## Searching crystals that contain sulfur for a given band gap

The task is to find, among 12 crystals that contain sulfur, one whose band gap is 3.23 eV to within 0.07 eV. Each candidate is calculated separately with r2SCAN-L in VASP. Before these calculations, the structures had been relaxed with HSE06+D3. For all candidates, the mean atomic mass is known in advance:

```
candidate	mean atomic mass (u)
Hf2TiSe4S2 (C2/m)	87.21
GeSeS (Pc)	61.22
Bi3Sb3Te3Se4S2 (P1)	117.00
ZrHf4S10 (C2/m)	75.05
Sb6Te3Se4S2 (P-1)	99.56
GeS2 (P2_1/c)	45.58
BiSb5Te3Se4S2 (P1)	105.37
H2C7S6 (P-1)	18.56
Bi6Te3Se4S2 (P-1)	134.45
SiS2 (CdI2 type)	30.74
CS2 (P4_2/mnm)	25.38
Bi4Sb2Te3Se4S2 (P-1)	122.82
```

Earlier results for crystals that contain sulfur show that those with a higher mean atomic mass mostly have a smaller band gap. This guides the choice.

Our first choice is GeS2, and its band gap is 2.72 eV.

To bring the value up, we pick a crystal whose mean atomic mass is lower: CS2, at 25.38 u. The result is 3.21 eV.

This is the crystal we were looking for, so the search ends here.